The shear modulus should be 36 GPa, within 2 GPa. Candidates: 14 crystals of space group Pmm2, calculated in turn with PET-OMat-S in UPET 0.3.1. The candidates and their volumes per atom, as found in earlier calculations, are as follows.

| candidate | volume per atom (Å³) |
|---|---|
| Ta3Mn3Sb2 | 16.85 |
| Mn2Co2Ni3Pd | 11.91 |
| CoCu2Pt2Rh | 13.51 |
| AlBAsN | 12.50 |
| AlGaIn2Sb4 | 33.21 |
| InCu6Bi | 15.30 |
| NiCu4Ag3 | 13.89 |
| Al2Ga2AsP3 | 21.53 |
| Cu4Ag3Pt | 14.55 |
| TaNb3N4 | 11.07 |
| Co3CuAg2Sn2 | 15.26 |
| HfTiCuBi3 | 22.93 |
| ZrHfNb2O8 | 11.19 |
| Hg4SeS3 | 27.90 |

For crystals of space group Pmm2, earlier results link volume per atom and shear modulus: where the volume per atom is larger, the shear modulus is mostly lower. This sets the order of the search.

Run 1, Al2Ga2AsP3: 46 GPa. Too high. HfTiCuBi3, whose volume per atom is 22.93 Å³, is larger in volume per atom and gives 34 GPa. This crystal meets the target within the tolerance. The search stops here.